At which pressure does Al4C3 (R-3m) attain a linear thermal expansion coefficient at 300 K of 4.2 ×10⁻⁶/K within 0.1 ×10⁻⁶/K? I address this question with PBEsol in VASP. For this question I was limited to 0, 5, 10, 15 and 20 GPa.

At 0 GPa, the first calculation yields 5.8 ×10⁻⁶/K. I began at an extreme of the setting range and obtained a value above the target. That left settings on one side only, and I continued with 10 GPa, which yielded 4.3 ×10⁻⁶/K. This matches the target of 4.2 ×10⁻⁶/K within the tolerance, so I stopped the search after two runs.